## Formation energy of Zn4SeS3 (Cm) as a function of share of Zn replaced by Cd

Zn4SeS3 (Cm): the share of Zn replaced by Cd that gives a formation energy of -0.6224 eV/atom within 0.0080 eV/atom is sought. Each run uses PBEsol in GPAW. The grid of settings is fixed at 0, 25, 50, 75 and 100 %, so every run has to use one of these.

Starting at 25 %: -0.7211 eV/atom.
Below target. One run does not show which way to go, so 75 % is tried next: -0.6442 eV/atom.
Straight-line estimate: 89 %. Next run at 100 %, the nearest available, returns -0.6179 eV/atom.
Close enough to the target of -0.6224 eV/atom. Search finished.